This section records a search among 8 crystals of space group P-3m1 for one with a band gap of 0.85 eV, with a tolerance of 0.07 eV. Candidates are calculated one after another with GFN1-xTB using tblite.

For each candidate, the volume per atom is already known from previous calculations and is tabulated below.

| candidate | volume per atom (Å³) |
|---|---|
| Si2C | 16.0 |
| Ag3Br2Cl | 24.0 |
| LiMo3S6 | 16.2 |
| Cu3IBr2 | 21.5 |
| WMoS4 | 17.3 |
| Ag3IBr2 | 26.4 |
| WMoSe4 | 19.3 |
| LiW3S6 | 15.6 |

Previous work on crystals of space group P-3m1 shows that a larger volume per atom usually goes with a larger band gap. Within crystals of space group P-3m1, this serves as a guide when choosing which candidate to calculate. Beginning with LiW3S6, the result is 0.00 eV. That falls short, so the next candidate is Cu3IBr2, with a larger volume per atom of 21.5 Å³. The calculation gives 1.29 eV. A straight line through the last two results puts the target at a volume per atom of about 19.5 Å³. Of the candidates left, WMoSe4 comes closest (19.3 Å³), and it gives 0.97 eV. A linear estimate from the last two results places the target at a volume per atom of about 18.5 Å³. The nearest remaining candidate is WMoS4, at 17.3 Å³, which yields 0.71 eV. The search ends here without a result. By the rule applied and the data gathered, the volume per atom of the wanted crystal ought to lie between 17.3 Å³ and 19.3 Å³. No remaining candidate has a value in this window. The closest approach was 0.97 eV, for WMoSe4.